The question is which of 10 crystals that contain magnesium has a volume per atom of 33.92 Å³, within 0.70 Å³. The volume per atom is calculated with rev-vdW-DF2 in VASP, one candidate at a time.

The table below gives the known mean atomic mass of every candidate.

| candidate | mean atomic mass (u) |
|---|---|
| MgTiO3 (P4mm) | 24 |
| MgI2 (CdI2 type) | 93 |
| MgGe2SnSe5 (P3m1) | 76 |
| Y2MgS4 (spinel) | 47 |
| MgPbS2 (Cm) | 74 |
| MgPbS2 (P-6m2) | 74 |
| MgGe3O4 (P4mm) | 38 |
| MgAlSi (P4/nmm) | 26 |
| MgSn2O3 (P4/nmm) | 52 |
| MgSnO3 (R-3) | 38 |

The choice was guided by earlier results for crystals that contain magnesium, in which a higher mean atomic mass usually accompanied a larger volume per atom.

1. For Y2MgS4, the first crystal calculated, the volume per atom is 24.41 Å³.
2. Too low a value calls for a higher mean atomic mass, so MgGe2SnSe5, with 76 u, follows and gives 23.67 Å³.
3. Against the general tendency, MgGe2SnSe5 lies further from the target, indicating that other factors besides the mean atomic mass play a part. Since the value falls short of the target, the next candidate is MgI2, whose mean atomic mass is higher at 93 u. Its result is 34.17 Å³.

Its result meets the target of 33.92 Å³ within the tolerance, which identifies it as the crystal sought.